Using VASP 6.6.1 at the r2SCAN level, we search for the biaxial strain in the (001) plane at which AlGa4As5 (I-4) attains a mean nearest-neighbour distance of 2.4673 Å, to within 0.0006 Å. The search is restricted to the discrete settings 0, +0.5, +1 and +1.5 %.

A first run is performed at 0 % and gives 2.4541 Å.

The present value is too low. Because stretching a crystal usually moves its atoms apart, the appropriate next setting is +0.5 %, and this yields 2.4583 Å.

A linear estimate from the two latest runs gives approximately +1.57 %. Running at the nearest available setting, +1.5 %, yields 2.4671 Å.

At +1.5 %, the value of 2.4671 Å lies within tolerance, concluding the search after three runs.